Target: a minimum direct gap of 3.95 eV within 0.20 eV, among 10 crystals that contain magnesium. Each candidate was calculated individually with DD-PBE0 using VASP. All crystal structures were relaxed beforehand with r2SCAN.

For all candidates, the mean atomic mass is already known and is given in the following table.

| candidate | mean atomic mass (u) |
|---|---|
| MgZn2S3 (R3m) | 42 |
| MgO (P4_2/mnm) | 20 |
| Mg2AlAuTe4 (I-42m) | 98 |
| Mg2GeSnS6 (R3) | 43 |
| MgZnCd2O4 (Amm2) | 47 |
| MgGeN2 (I-42d) | 31 |
| MgZnCd2Te4 (Amm2) | 103 |
| NaMg2AlTe4 (I-42m) | 76 |
| Mg2GeSnO6 (R3) | 34 |
| Mg2AlAgTe4 (I-42m) | 87 |

Among crystals that contain magnesium, a higher mean atomic mass has mostly gone with a smaller minimum direct gap in earlier results, and the selection was made accordingly. For Mg2GeSnO6, the first candidate, the calculated minimum direct gap is 6.26 eV. This is above the target, so a crystal with a higher mean atomic mass was chosen next: NaMg2AlTe4, whose mean atomic mass is 76 u. It gives 3.37 eV. Too low. Moving to a lower mean atomic mass, the next candidate is MgZnCd2O4 (47 u), which yields 2.24 eV. MgZnCd2O4 moved the result away from the target. The mean atomic mass thus does not fully govern the outcome, and the search was continued. Since the value falls short of the target, MgZn2S3 was taken next because of its lower mean atomic mass of 42 u. The result is 3.82 eV. This crystal is the one sought, and the search ends after four runs.